### A screen of crystals of three elements for a target transverse speed of sound

The question here is which of 9 crystals of three elements has a transverse speed of sound of 2.719 km/s to within 0.100 km/s. We calculate the transverse speed of sound candidate by candidate with vdW-DF, using SIESTA. The following table collects the volume per atom for each candidate, as obtained in earlier calculations.

| candidate | volume per atom (Å³) |
|---|---|
| ZrNbC2 (P4/mmm) | 12.45 |
| TaCdO3 (cubic perovskite) | 13.29 |
| ZnSiN2 (R3m) | 11.16 |
| LiLaAg (P-6m2) | 26.06 |
| HfNbC2 (P4/mmm) | 12.22 |
| LiTaO3 (R3c) | 11.12 |
| TaZnO3 (cubic perovskite) | 12.92 |
| KTaO3 (cubic perovskite) | 13.28 |
| LaZnAg (P-6m2) | 25.28 |

Earlier work on crystals of three elements shows that their volume per atom and transverse speed of sound mostly move in opposite directions: a larger volume per atom tends to mean a lower transverse speed of sound. This informs our choice.

1. We begin with ZrNbC2, whose transverse speed of sound comes out at 5.106 km/s.
2. To bring the result down, we pick a crystal with a larger volume per atom, namely LiLaAg (26.06 Å³), and obtain 1.569 km/s.
3. The result falls short of the target, which points to a smaller volume per atom. We therefore take LaZnAg (25.28 Å³) and obtain 1.737 km/s.
4. To bring the result up, we pick a crystal with a smaller volume per atom, namely TaCdO3 (13.29 Å³), and obtain 2.657 km/s.

This is close enough to 2.719 km/s to satisfy the tolerance, and we take this crystal as the result.